The task is to find, among 11 crystals that contain zinc, one with a formation energy of -1.4406 eV/atom, within 0.0700 eV/atom. Candidates are calculated one by one with r2SCAN in VASP 6.6.1.

The mean nearest-neighbour distance of every candidate has been calculated before. These values appear in the table.

| candidate | mean nearest-neighbour distance (Å) |
|---|---|
| Zn3Cd5Se4S4 (Cm) | 2.49 |
| ZnHg3Te4 (P-43m) | 2.73 |
| ZnCdO2 (Pmc2_1) | 2.03 |
| ZnBeS2 (I-42d) | 2.17 |
| Mg5ZnSe6 (Cmmm) | 2.70 |
| ZnMoN2 (P-3m1) | 2.09 |
| ZnNi2Ge (Heusler) | 2.49 |
| Mg2Zn3O5 (Imm2) | 1.97 |
| HfZnAl2N4 (Pm) | 1.92 |
| Zn2BeCdTe2Se2 (Cmm2) | 2.44 |
| CaZn3O4 (Amm2) | 2.00 |

Earlier work on crystals that contain zinc links mean nearest-neighbour distance to formation energy. A larger mean nearest-neighbour distance mostly comes with a higher formation energy. The choice of candidates follows this.

1. Zn2BeCdTe2Se2 is calculated first and gives -0.6337 eV/atom.
2. Above target. We move to a smaller mean nearest-neighbour distance and calculate ZnMoN2, at 2.09 Å. This gives -0.1286 eV/atom.
3. ZnMoN2 does not follow the rule of thumb. Its result lies further from the target. The mean nearest-neighbour distance is clearly not the only factor, and the search goes on. Since the result is too high, the next choice is Mg2Zn3O5, with a smaller mean nearest-neighbour distance of 1.97 Å. The calculation gives -2.1541 eV/atom.
4. The last two results, joined by a straight line, suggest a mean nearest-neighbour distance of about 2.01 Å. Next is CaZn3O4, whose mean nearest-neighbour distance of 2.00 Å comes nearest. It gives -1.9329 eV/atom.
5. The result is below the target, so we pick a crystal with a larger mean nearest-neighbour distance. This is ZnCdO2, with 2.03 Å. It yields -1.4106 eV/atom.

The result matches the target within the tolerance. The search ends with this crystal after five runs.